The aim here is to find the strain along [001] under uniaxial stress at which Fe4CoNi3 (I4/mmm) has a volume per atom of 11.269 Å³, give or take 0.005 Å³, using calculations with SevenNet-0 in SevenNet 0.13.0. The calculations can only be run at a fixed set of settings, however: -1.5, 0, +1.5 and +3 %.

Starting at 0 %, we obtain 11.300 Å³. Because stretching a crystal usually gives it more volume, a value that is too high points towards -1.5 %. Running that setting yields 11.268 Å³. This falls within the tolerance of the target, and the search ends after two runs.